Among 11 sheets that contain chromium, one with a net spin moment per atom within 0.020 μB of 0.567 μB is sought. Calculations are performed with PBE in the unnamed code for a single candidate at a time. The table below lists the mean nearest-neighbour distance of the candidates, taken from earlier calculations.

```
candidate     mean nearest-neighbour distance (Å)
CrPtSe4                                     2.515
Cr2InFeBr4O4                                2.203
CrS2                                        2.349
CrInFe2Cl4O4                                2.117
Cr2InFeCl4O4                                2.152
CrClO                                       2.106
Cr2InFeI4O4                                 2.280
Cr3PtSe8                                    2.503
CrSe2                                       2.489
Cr2InFeO4F4                                 2.009
CrTe2                                       2.704
```

Earlier results for sheets that contain chromium show that those with a larger mean nearest-neighbour distance mostly have a smaller net spin moment per atom. This guides the choice of candidates.

Cr2InFeO4F4 is calculated first. Its net spin moment per atom is 0.881 μB. The value is above the target. A larger mean nearest-neighbour distance is therefore sought, and CrS2 (2.349 Å) is calculated next, giving 0.676 μB. A linear estimate from the last two results places the target near a mean nearest-neighbour distance of 2.530 Å. The nearest remaining candidate is CrPtSe4, with 2.515 Å, which yields 0.391 μB. A straight line through the last two results puts the target at a mean nearest-neighbour distance of about 2.412 Å. Of the remaining candidates, CrSe2 comes closest, at 2.489 Å, and gives 0.720 μB. As the result exceeds the target, the next candidate should have a larger mean nearest-neighbour distance. Cr3PtSe8, at 2.503 Å, is chosen and yields 0.570 μB. The search among the crystals is therefore complete, with this crystal meeting the target of 0.567 μB.